I searched for the strain along [001] under uniaxial stress at which the volume per atom of Si (I-43m) comes to 22.698 Å³, with a tolerance of 0.020 Å³, running PBE in VASP. Runs are only possible at 0, +1.2, +2.4 and +3.6 %, so I'll stick to those.

I started at 0 % and got 22.409 Å³.

So far the value is too low. We know that stretching a crystal usually gives it more volume, so the next setting I tried was +2.4 %. It gave 22.695 Å³.

That is within the tolerance, so I stopped there.